Using MACE-MPA-0+D3(BJ) in MACE, I looked for the biaxial strain in the (0001) plane at which the density of TiSnSe2S2 (P3m1) equals 5.086 g/cm³ to within 0.010 g/cm³. Only the following settings could be computed: -3, -2, -1 and 0 %.

At 0 %, the result is 4.830 g/cm³. So far the value was too low. It is well established that stretching a crystal usually lowers its density, so the next setting to try was -2 %, and it gave 4.994 g/cm³. Drawing a straight line through the last two results, I expect the target near -3.1 %. I ran the closest available setting, -3 %, and got 5.084 g/cm³. That is close enough to the target of 5.086 g/cm³, so the search ends after three runs.